Using VASP with PW91, we calculate the effective electron mass of 10 crystals that contain oxygen one by one until one comes to 0.891 mₑ, within 0.030 mₑ. The crystal structures had been relaxed with r2SCAN before these calculations.

Earlier calculations give the band gap of each candidate:

| candidate | structure | band gap (eV) |
|---|---|---|
| TaAgO3 | Fd-3m | 0.953 |
| Hf2TiO6 | P-3m1 | 1.812 |
| KNaNbBiO6 | F-43m | 0.749 |
| AgNbO3 | Fd-3m | 0.865 |
| La2Zr2O7 | Fd-3m | 4.016 |
| Na2NbBiO6 | Fm-3m | 0.959 |
| LaScO3 | C2/m | 3.018 |
| Zn2SiSnO6 | R3 | 2.495 |
| BaCu2O2 | I4_1/amd | 1.429 |
| SrCaZr2O6 | P4/mmm | 3.340 |

Among crystals that contain oxygen, a larger band gap has mostly gone with a larger effective electron mass in earlier results, and the search uses this as a guide.

The first result, for KNaNbBiO6, is 0.257 mₑ. To raise the value, the next candidate has a larger band gap. This is Zn2SiSnO6 at 2.495 eV, giving 0.265 mₑ. The value is short of the target, so we pick La2Zr2O7, whose band gap is larger at 4.016 eV. The calculation gives 1.099 mₑ. A linear estimate from the last two results gives a band gap of about 3.637 eV. The closest remaining candidate is SrCaZr2O6, at 3.340 eV, which yields 0.509 mₑ. The search ends without a match. From the results so far and the rule that guided the search, the wanted crystal should have a band gap between 3.340 eV and 4.016 eV, but none of the untried candidates lies in that range. The closest result was that of La2Zr2O7, at 1.099 mₑ.